Find the biaxial strain in the (100) plane for which the density of BiSbAs2O10 (P-1) is 5.33 g/cm³, to within 0.01 g/cm³. The density comes from WC calculations in SIESTA. The available settings are -2, -1, 0, +1 and +2 %. There are no runs at any other setting.

We start at −1 %. That gives 5.40 g/cm³. We know that stretching a crystal usually lowers its density. With the current value too high, that points to 0 %, and the run there gives 5.33 g/cm³. That is close enough to 5.33 g/cm³, within the tolerance, so the search ends after two runs.